The question addressed here is which share of Al replaced by In gives GaAlSb2 (R3m) a lattice parameter a of 4.36 Å, with a tolerance of 0.01 Å. The answer is obtained from LDA calculations in the unnamed plane-wave code. Runs can be carried out at 0, 25, 50, 75 and 100 % only.

At 25 %, the starting point, the calculation returns 4.33 Å.

As the value is too low and its dependence on the setting is not yet known, the next run is made at 0 %, with the result 4.30 Å.

Fitting a straight line to the two most recent runs gives an estimate of about 50 %. The nearest setting that can be used is 50 %, where the result is 4.36 Å.

This is sufficiently close to 4.36 Å, and the search concludes at this point.